Finding a crystal with a specified Debye temperature among crystals of space group I4_1/a

Among 13 crystals of space group I4_1/a, one with a Debye temperature of 460.16 K (within 10.00 K) is sought. Candidates are calculated one after the other with PBEsol in VASP 6.6.1. For each candidate, the mean atomic mass is already available:

```
candidate	mean atomic mass (u)
LaAsO4	46.30
YAsO4	37.97
NaIO4	35.65
SrMoO4	41.26
BaTeO4	54.82
SrMoS4	51.97
CaWO4	47.99
Li4PH	9.96
WPbO4	75.84
CaTeO4	38.61
CaSeO4	30.51
BiPO4	50.66
ZrGeO4	37.98
```

Since earlier results for crystals of space group I4_1/a show that a lower Debye temperature is mostly found together with a higher mean atomic mass, the candidates were chosen accordingly. A first calculation for SrMoS4 yields 199.31 K. Too low a value is obtained, so the search moves to a lower mean atomic mass. Li4PH, at 9.96 u, gives 470.84 K. This is too high, so a crystal with a higher mean atomic mass is taken next: CaSeO4, with a mean atomic mass of 30.51 u. It gives 453.58 K. This crystal is thus the one that was sought, found after three runs.